## Finding the biaxial strain in the (001) plane that gives Ga2SbAs (P-4m2) the wanted volume per atom

Using the unnamed code with PBE, we search for the biaxial strain in the (001) plane at which the volume per atom of Ga2SbAs (P-4m2) comes to 26.897 Å³ within 0.030 Å³. Runs can be carried out at -0.5, 0, +0.5 and +1 % but not in between or beyond these settings.

At 0 %, the starting point, the result is 26.806 Å³. It is well established that stretching a crystal usually gives it more volume. With the current value too low, the sensible next choice is +0.5 %, and it yields 26.960 Å³. The search ends without a setting that meets the tolerance. The target of 26.897 Å³ lies between the results for 0 % and +0.5 %, two neighbouring settings, but neither is close enough. The nearer of the two is +0.5 %, with 26.960 Å³, and a straight line between the two results reaches the target at about +0.30 %.